Goal: a volume per atom of 10.13 Å³ (within 0.01 Å³) for MoN (NiAs type), reached by changing the strain along [0001] under uniaxial stress. Calculations were done with PBE in VASP. The possible settings were -2.4, -1.2, 0, +1.2 and +2.4 %, and runs were restricted to these.

The first run, at −1.2 %, gave 10.03 Å³. Because stretching a crystal usually gives it more volume and the last result was too low, the next setting followed directly: 0 %. Its run gave 10.08 Å³.

A straight line through the last two runs reached the target at about +1.2 %. The nearest available setting was +1.2 %, which gave 10.13 Å³. It lay within the tolerance, and the search stopped there.